Crystals of four elements screened by formation energy

The aim is to find, among 14 crystals of four elements, one with a formation energy of -0.917 eV/atom, within 0.100 eV/atom. Candidates are calculated one after another with PBEsol in the unnamed code.

Earlier calculations give the volume per atom for each candidate, as listed below.

<table>
<tr><th>candidate</th><th>structure</th><th>volume per atom (Å³)</th></tr>
<tr><td>Zn4SiGeO8</td><td>I-4</td><td>11.7</td></tr>
<tr><td>In2CuAsSe2</td><td>I-4m2</td><td>25.4</td></tr>
<tr><td>TiMo3CN3</td><td>P3m1</td><td>9.9</td></tr>
<tr><td>Sc2GeTe3Se</td><td>Imm2</td><td>26.8</td></tr>
<tr><td>LaCrAsO</td><td>P4/nmm</td><td>17.8</td></tr>
<tr><td>Ga4As2PN</td><td>R3m</td><td>19.1</td></tr>
<tr><td>TaAl2SbO8</td><td>Cm</td><td>11.8</td></tr>
<tr><td>ZnAu2SiS4</td><td>Pmn2_1</td><td>20.1</td></tr>
<tr><td>SrLaNb2O6</td><td>I-42m</td><td>12.9</td></tr>
<tr><td>TiAlWC</td><td>P-6m2</td><td>13.2</td></tr>
<tr><td>Ba2TiSiO6</td><td>Fm-3m</td><td>11.6</td></tr>
<tr><td>Sr2CrMoO6</td><td>Fm-3m</td><td>11.7</td></tr>
<tr><td>LiLa2NiSb4</td><td>P-4m2</td><td>24.0</td></tr>
<tr><td>Ni4Bi3AsP4</td><td>P1</td><td>16.9</td></tr>
</table>

In crystals of four elements, as earlier results show, the formation energy mostly rises with the volume per atom: a larger volume per atom goes with a higher formation energy. This guides the search.

The first calculation, for LaCrAsO, gives -1.774 eV/atom.

Since the value is too low, LiLa2NiSb4 is chosen next for its larger volume per atom, 24.0 Å³. It gives -0.852 eV/atom.

This crystal meets the target, which ends the search after two runs.